### The density of B3PN2 (I-4m2) as a function of biaxial strain in the (100) plane

The goal is a density of 3.218 g/cm³ for B3PN2 (I-4m2), with a tolerance of 0.010 g/cm³. We vary the biaxial strain in the (100) plane and calculate each case with AM05 in VASP. Only a fixed set of settings can be run: -2, -1, 0, +1 and +2 %.

A first calculation at +1 % gives 3.281 g/cm³. Here the result is too high. Since stretching a crystal usually lowers its density, we can tell where to look rather than guess. The next run uses +2 %, and it yields 3.225 g/cm³. That value is near enough to the target, so we stop after two runs.